Calculations with PBEsol in VASP 6.6.1 are used to find the strain along [001] under uniaxial stress at which HgTe (zinc blende) attains a volume per atom of 34.762 Å³, to within 0.007 Å³. Runs can be carried out at 0, +0.8, +1.6 and +2.4 %, and at no other setting.

Starting at 0 %, the calculation returns 34.617 Å³. It is known that stretching a crystal usually gives it more volume. As the result so far is too low, the search moves to +1.6 %, where the value is 34.709 Å³. The last two runs, joined by a straight line, point to roughly +2.52 %. At +2.4 %, the closest setting that can be used, the result is 34.758 Å³. The target of 34.762 Å³ is thereby met within the tolerance, and the search ends after three runs.